## Screening crystals of space group Cmmm for a target mean nearest-neighbour distance

The question was which of 10 crystals of space group Cmmm had a mean nearest-neighbour distance of 2.500 Å, within 0.020 Å. The mean nearest-neighbour distance was calculated for one candidate at a time with SevenNet-l3i5 in SevenNet 0.13.0. The mean atomic mass was already known for each candidate and is listed below.

```
candidate      mean atomic mass (u)
Fe5Ni                            56
WSiGe                            95
ReW                             185
Ti4CN3                           31
Nb2Se5                           83
Al8CoCuRh2Ru4                    59
TiMnGa2                          61
Ba3MgSi8                         55
Ti3SnO8                          33
Ba3EuSi8                         66
```

The choice of candidates followed earlier results for crystals of space group Cmmm, in which a higher mean atomic mass mostly came with a larger mean nearest-neighbour distance. Ba3EuSi8 was calculated first. Its mean nearest-neighbour distance was 2.715 Å. The result was too high, so a crystal with a lower mean atomic mass was taken next: Ti3SnO8, whose mean atomic mass is 33 u. It gave 1.977 Å. A straight line through the last two results put the target at a mean atomic mass of about 56 u. Of the remaining candidates, Fe5Ni came nearest, at 56 u, and it gave 2.461 Å. The straight line through the last two points reached the target at a mean atomic mass near 58 u. The next candidate was therefore Al8CoCuRh2Ru4, whose mean atomic mass is 59 u. It gave 2.572 Å. After four runs, the search ended without a match. The results so far and the rule that guided the search placed the mean atomic mass of the wanted crystal between 56 u and 59 u, but none of the untried candidates fell in that range. The closest result was that of Fe5Ni, at 2.461 Å.